The question is at which biaxial strain in the (0001) plane the density of Co3NiSi8 (R-3m) reaches 4.845 g/cm³, within 0.010 g/cm³. We answer it with MACE-MPA-0 calculations in MACE. We can only run the calculation at a fixed set of settings, namely 0, +1, +2 and +3 %.

Starting at 0 %, the result is 4.878 g/cm³.

The current value is too high. It is known that stretching a crystal usually lowers its density. Following that, the next setting is +1 %, with a result of 4.815 g/cm³. Here we run out of settings. The target, 4.845 g/cm³, falls between the results for 0 % and +1 %, which sit next to each other in the list, yet both miss the tolerance. The nearest is +1 % with 4.815 g/cm³, and a linear estimate between them puts the target at roughly +0.5 %.